The question was at which biaxial strain in the (001) plane the volume per atom of Nb2AsP (Imm2) reached 16.594 Å³, within 0.020 Å³. I answered it with calculations using vdW-DF-C09 in SIESTA. I was limited to runs at -0.8, 0, +0.8 and +1.6 %, so no intermediate settings were tried.

The first run, at -0.8 %, gave 16.476 Å³. With the result too low, I used the fact that stretching a crystal usually gives it more volume to pick the side of the next step. +0.8 % gave 16.748 Å³. Drawing a straight line through the last two results put the target at roughly -0.11 %, so I ran the closest available setting, 0 %. It gave 16.607 Å³. That matched the target of 16.594 Å³ within the tolerance, so I stopped.